## Setting pressure to reach a given volume per atom in VSnS4 (Cmmm)

Search over pressure for VSnS4 (Cmmm). Goal: volume per atom = 19.729 Å³ within 0.030 Å³. Runs: PBEsol, VASP. Runs are available only at 0, 1, 2 and 3 GPa.

Initial setting 0 GPa, result 20.160 Å³. Because pressure lowers the volume per atom, a value that is too high calls for a step toward 1 GPa. Run at 1 GPa: 19.935 Å³.

Estimate by straight line: 1.9 GPa. Next run at 2 GPa: 19.724 Å³. The result is close enough to 19.729 Å³. Search ends.